The aim is to find the biaxial strain in the (110) plane at which Cs2SnCl6 (Fm-3m) has a mean nearest-neighbour distance of 2.756 Å to within 0.001 Å, using PBE in the unnamed plane-wave code. We can carry out calculations at -3, -2, -1 and 0 %, and at no other settings.

A first calculation at 0 % yields 2.775 Å. Stretching a crystal usually moves its atoms apart, as is well established. With the value too high, the search moves to -1 % and obtains 2.765 Å. A straight line through the last two runs reaches the target at about -1.9 %. The nearest available setting is -2 %, which gives 2.756 Å. Close enough to 2.756 Å, so the search is complete.